Target shear modulus: a search across crystals of space group P4/mmm that contain carbon

Among 8 crystals of space group P4/mmm that contain carbon, I searched for one whose shear modulus equals 219.34 GPa to within 4.00 GPa, using PBEsol calculations in the unnamed plane-wave code, one candidate at a time. Earlier calculations provide the formation energy for each candidate, as listed in the following table.

```
candidate    formation energy (eV/atom)
Mn6AlAuC2                         -0.13
ZrHfAsC                           -0.59
TaCrC2                            -0.21
TiMoC2                            -0.51
HfTaNb2C4                         -0.75
Mn6AlAgC2                         -0.07
ZrHf2TiC2N2                       -1.45
Mn6AlCuC2                         -0.08
```

To choose among the candidates, I relied on earlier results for crystals of space group P4/mmm that contain carbon: in these, the shear modulus is mostly lower where the formation energy is higher.

The first candidate is Mn6AlAuC2, whose shear modulus comes out as 114.90 GPa. Because this is too low, I picked HfTaNb2C4 next, with a lower formation energy (-0.75 eV/atom). The calculation yields 220.13 GPa. This crystal is therefore the one I was looking for.